This search fixes the biaxial strain in the (001) plane for which Mg4ZrSnO8 (P2/m) reaches a band gap of 4.244 eV, give or take 0.040 eV. Calculations: LAK, VASP 6.6.1. We take structures that were relaxed beforehand with r2SCAN, not with the method of these calculations. We can run the calculations only at 0, +1.5, +3 and +4.5 %.

Starting point 0 %. Result: 4.502 eV.

The value from the first run, at an end of the range, is too high. The search therefore continues on the remaining side with +1.5 %, and the result is 4.372 eV.

The linear estimate from the last two runs points to +3.0 %. We run at +3 %, the closest setting we have, and get 4.168 eV.

Between the neighbouring settings +1.5 % and +3 %, the result passes 4.244 eV, but neither run lands within the tolerance. The closest setting is +3 % with 4.168 eV. A linear estimate places the target at roughly +2.4 %.